Among 13 crystals of space group P3m1, the aim is a volume per atom of 35.28 Å³ (tolerance 0.80 Å³). Candidates are calculated one by one using PBE in VASP. For all candidates, the mean atomic mass is available beforehand:

```json
[
  {"candidate": "ZnBe4Se", "mean atomic mass (u)": 30.07},
  {"candidate": "Mg3CdTe4", "mean atomic mass (u)": 86.97},
  {"candidate": "Ga2SnSe", "mean atomic mass (u)": 84.28},
  {"candidate": "Be3Te2S", "mean atomic mass (u)": 52.38},
  {"candidate": "Mg5CdSe6", "mean atomic mass (u)": 58.98},
  {"candidate": "Li3Al3Mo", "mean atomic mass (u)": 28.25},
  {"candidate": "ZnCdTeS4", "mean atomic mass (u)": 61.95},
  {"candidate": "ErSc2Sb3", "mean atomic mass (u)": 103.74},
  {"candidate": "PdPtSe2", "mean atomic mass (u)": 114.86},
  {"candidate": "Al3Si2F", "mean atomic mass (u)": 26.02},
  {"candidate": "RuB2N3", "mean atomic mass (u)": 27.45},
  {"candidate": "LiAl4O", "mean atomic mass (u)": 21.81},
  {"candidate": "GaSb3", "mean atomic mass (u)": 108.75}
]
```

For crystals of space group P3m1, a larger volume per atom has mostly been found together with a higher mean atomic mass, and the selection relies on this.

First, Al3Si2F is calculated, yielding 15.70 Å³.

Too low: the next candidate needs a higher mean atomic mass. ErSc2Sb3, at 103.74 u, yields 37.67 Å³.

The last two results, joined by a straight line, point to a mean atomic mass of roughly 95.29 u. Mg3CdTe4, with 86.97 u, is nearest among those left and returns 34.96 Å³.

This crystal meets the target of 35.28 Å³ within the tolerance, so the search stops here.